### Setting the mean nearest-neighbour distance of AlCu (C2/m) by adjusting the strain along [001] under uniaxial stress

This section determines the strain along [001] under uniaxial stress for which AlCu (C2/m) attains a mean nearest-neighbour distance of 2.4904 Å, to within 0.0007 Å, using PBE calculations in SIESTA. Runs can be carried out only at 0, +1.5, +3 and +4.5 %, so the answer has to be found among these settings.

As a starting point, a run at 0 % yields 2.4814 Å. So far the value is too low. Since stretching a crystal usually moves its atoms apart, the next setting should lie on the side that corrects this, and +1.5 % was chosen. It gave 2.4902 Å. The value now agrees with the target of 2.4904 Å within the tolerance, and the search is complete after two runs.